## Screening crystals that contain carbon for a target mean nearest-neighbour distance

The task is to find, among 14 crystals that contain carbon, a crystal whose mean nearest-neighbour distance is 1.92 Å, with a tolerance of 0.02 Å. Each candidate is calculated in turn using SevenNet-l3i5 in SevenNet 0.13.0.

For each candidate we already know the mean atomic mass, as listed below.

\begin{tabular}{lr}
\hline
candidate & mean atomic mass (u) \\
\hline
ZrHfCN (R3m) & 74 \\
HfTiTa4Nb2C8 (P-1) & 77 \\
Cr2C (P-3m1) & 39 \\
Ti3NbC4 (P-43m) & 36 \\
HfSi4C5 (I-4) & 35 \\
TiTa2Nb5C4 (P3m1) & 77 \\
Si3Ge4C (P3m1) & 48 \\
Si3Pb4C (P3m1) & 116 \\
MgCO3 (Pnma) & 17 \\
Hf2CN (P-6m2) & 96 \\
Ge7C (Amm2) & 65 \\
Ta4C5 (I4/m) & 87 \\
TiTaCN (R3m) & 64 \\
Zr2InC (P6\_3/mmc) & 77 \\
\hline
\end{tabular}

Among crystals that contain carbon, a higher mean atomic mass has mostly gone together with a larger mean nearest-neighbour distance in earlier results, and this is used to choose among the candidates.

Starting with Si3Ge4C, we obtain a mean nearest-neighbour distance of 2.25 Å. As the result lies above the target, the next choice is MgCO3, with a lower mean atomic mass of 17 u. It gives 1.46 Å. From the last two results, a straight line suggests a mean atomic mass of about 35 u. The remaining candidate closest to this is HfSi4C5 (35 u), giving 1.91 Å. That matches the target, 1.92 Å, and the search ends here.